Out of 9 crystals of space group I-42d, we want the one with a refractive index at 589 nm with excitons of 2.203, within 0.006. Candidates are calculated in turn with HSE06+BSE, using VASP 6.6.1. Structure relaxation was done first, with r2SCAN, and the values here build on those structures.

The mean atomic mass of each candidate is already known and listed here.

```
candidate	mean atomic mass (u)
NaAlS2	29
BeSiN2	16
CuPN2	31
MgSiN2	20
MgGeN2	31
GaAlN2	31
LiAlS2	25
NaBO2	16
AgPN2	42
```

We can use what is known for crystals of space group I-42d. In earlier results, those with a higher mean atomic mass mostly had a higher refractive index at 589 nm with excitons, so that is how we pick.

For CuPN2, the first candidate, the refractive index at 589 nm with excitons is 2.441. That is too high, so the next pick has a lower mean atomic mass: MgSiN2, at 20 u. It gives 2.175. Below the target, so a higher mean atomic mass is next: LiAlS2 with 25 u. Result: 2.200. That matches the target 2.203 within the tolerance, so this is the crystal we wanted.